Finding a crystal with a specified Debye temperature among crystals that contain titanium

This search looks for a Debye temperature of 439.39 K, within 10.00 K, among 15 crystals that contain titanium. Each candidate is calculated in turn with MACE-MPA-0+D3(BJ) in MACE. For guidance, the known mean atomic mass of each candidate appears below.

| candidate | structure | mean atomic mass (u) |
|---|---|---|
| Sr3ZrTi2O9 | P-3m1 | 39.59 |
| BaSr2ZrTi2O9 | P-3m1 | 42.90 |
| HfTiPb2O6 | P4/mmm | 73.68 |
| La2TiBiO6 | R3 | 63.07 |
| Ba2SrTi3O9 | P-3m1 | 43.32 |
| TiO2 | I4_1/amd | 26.62 |
| BaTiO3 | R3m | 46.64 |
| TiSiO4 | F-43m | 23.32 |
| Mg2TiGeO6 | R3 | 26.51 |
| BaCaTi2O6 | Fm-3m | 36.91 |
| Ba2HfTiO6 | P4/mmm | 59.70 |
| Sr2ZrTiO6 | P4/m | 41.03 |
| Ba3Zr2TiO9 | P-3m1 | 52.42 |
| BaSrHfTiO6 | Pmmm | 54.73 |
| HfTi2SnO8 | Imm2 | 43.41 |

Earlier results for crystals that contain titanium show that a higher mean atomic mass mostly goes with a lower Debye temperature. This trend guides the choice of candidates.

Sr2ZrTiO6 is calculated first. The result is 612.57 K.

This exceeds the target. The next candidate has a higher mean atomic mass. We choose Ba2HfTiO6, with 59.70 u, which yields 525.41 K.

Since the value is above the target, we try HfTiPb2O6, with a higher mean atomic mass of 73.68 u. This gives 436.14 K.

This crystal is therefore the one sought, and the search ends.